The search covers 10 crystals of the CsCl type, looking for an elastic constant C11 of 42 GPa within 9 GPa. I calculated the elastic constant C11 for one candidate at a time, with PBEsol in GPAW. Previous calculations provide the mean nearest-neighbour distance of all candidates, as follows:

<table>
<tr><th>candidate</th><th>mean nearest-neighbour distance (Å)</th></tr>
<tr><td>AlFe</td><td>2.47</td></tr>
<tr><td>TaW</td><td>2.78</td></tr>
<tr><td>TiZn</td><td>2.68</td></tr>
<tr><td>AlIn</td><td>3.03</td></tr>
<tr><td>ZrZn</td><td>2.85</td></tr>
<tr><td>HfCo</td><td>2.70</td></tr>
<tr><td>HfZn</td><td>2.82</td></tr>
<tr><td>LiAg</td><td>2.70</td></tr>
<tr><td>CoGe</td><td>2.50</td></tr>
<tr><td>InPb</td><td>3.30</td></tr>
</table>

For crystals of the CsCl type, earlier results suggest a trend: the mean nearest-neighbour distance and the elastic constant C11 tend to move in opposite directions, so those with a larger mean nearest-neighbour distance mostly have a lower elastic constant C11. This guides which one to pick. The search begins with HfZn. Its elastic constant C11 is 162 GPa. The result is above the target. I therefore moved to a crystal with a larger mean nearest-neighbour distance, namely AlIn (3.03 Å), which gives 45 GPa. That is close enough to 42 GPa, so the search stops with this crystal.